### Finding the biaxial strain in the (100) plane that gives Sb2O5 (P2_1/c) the wanted minimum direct gap

We looked for the biaxial strain in the (100) plane at which the minimum direct gap of Sb2O5 (P2_1/c) comes to 1.142 eV, give or take 0.010 eV. All runs were done with r2SCAN in the unnamed plane-wave code. Runs exist for -1.6, -0.8, 0, +0.8 and +1.6 % and for no other settings.

Starting at 0 %, we get 1.046 eV. This is too low. A single run can't tell us which way to move, so the next run is at +1.6 %, giving 0.903 eV.

Going by a straight line through the last two runs, the target should be at about -1.07 %. Running at the nearest setting, -0.8 %, gives 1.107 eV. Since the last step helped but not enough, we push on to -1.6 %, which gives 1.161 eV. Neither -1.6 % nor -0.8 % gives a result within the tolerance, although the target of 1.142 eV lies between them and no setting sits in between. The best available is -1.6 %, which gives 1.161 eV. Drawing a straight line between the two results, the target would be reached at roughly -1.32 %.

To keep track, the runs above are listed again in the table, in the same order in which they were made.

```json
[
  {"strain (%)": 0, "minimum direct gap (eV)": 1.046},
  {"strain (%)": 1.6, "minimum direct gap (eV)": 0.903},
  {"strain (%)": -0.8, "minimum direct gap (eV)": 1.107},
  {"strain (%)": -1.6, "minimum direct gap (eV)": 1.161}
]
```